### Which of the films that contain sodium has the work function we need

I looked for one of 14 films that contain sodium with a work function of 2.11 eV within 0.07 eV, calculating the candidates one by one with PBEsol in GPAW 26.7.0. From earlier calculations, the mean nearest-neighbour distance of each candidate is as follows:

\begin{tabular}{lrrr}
\hline
candidate & crystal structure & film & mean nearest-neighbour distance (Å) \\
\hline
NaAlSi(100) & P4/nmm & 16.4 Å & 2.71 \\
Na3In(100) & I4/mmm & 9.7 Å & 3.24 \\
NaCrSe2(11-20) & R-3m & 3.7 Å & 2.52 \\
NaO2(010) & – & 8 Å, O at the surface & 1.66 \\
NaBi(110) & P4/mmm & 19.2 Å & 3.28 \\
NaTl(001) & Fd-3m & 9.3 Å & 3.23 \\
Na3Bi(110) & Fm-3m & 10.7 Å & 3.18 \\
NaAs(100) & P2\_12\_12\_1 & 8.9 Å & 2.69 \\
Cs5Na2Y7(10-10) & – & 8 Å, Na at the surface & 3.51 \\
NaGa3In(100) & – & 8 Å, In at the surface & 2.71 \\
NaAlGa3(100) & – & 8 Å, Al at the surface & 2.70 \\
KNa2Bi(10-10) & – & 9 Å, K at the surface & 3.07 \\
NaGa4(100) & I4/mmm & 6.3 Å & 2.70 \\
Na2Li3In4(0001) & – & 9 Å, Na at the surface & 2.89 \\
\hline
\end{tabular}

Among films that contain sodium, a larger mean nearest-neighbour distance usually goes with a smaller work function, at least in earlier results. That steered which candidates I picked.

First up was NaCrSe2(11-20), at 4.01 eV. Being above the target, this pointed towards a larger mean nearest-neighbour distance, so I took Cs5Na2Y7(10-10) next, with a mean nearest-neighbour distance of 3.51 Å, and got 2.15 eV. This crystal fits the target, so no further candidates needed checking.